### Which pressure gives BN (Fmm2) the wanted lattice parameter b

Runs with GFN1-xTB in tblite 0.8.0 are used to locate the pressure at which the lattice parameter b of BN (Fmm2) equals 6.2263 Å, within 0.0500 Å. Settings that can be run are limited to 0, 1, 2, 3 and 4 GPa.

The first calculation, at 4 GPa, yields 5.9349 Å. Value too low at this point. Because pressure usually shortens the lattice parameters, the correction points toward 2 GPa. Run at 2 GPa: 6.2068 Å. The target was 6.2263 Å, and this result is within tolerance. Done.